To see at which biaxial strain in the (001) plane ZrHf3O8 (P-4m2) attains a mean nearest-neighbour distance of 2.061 Å, within 0.001 Å, we run a sequence of calculations with SevenNet-l3i5 in SevenNet 0.13.0. The calculations are limited to a fixed set of settings, namely -3, -2, -1 and 0 %, and no values in between are available.

The first calculation is done at 0 %. It gives 2.071 Å. The value so far is too high. Since stretching a crystal usually moves its atoms apart, the next setting should lie on the side this indicates, and so we take -1 %, which gives 2.061 Å. That meets the tolerance, and we can stop after two runs.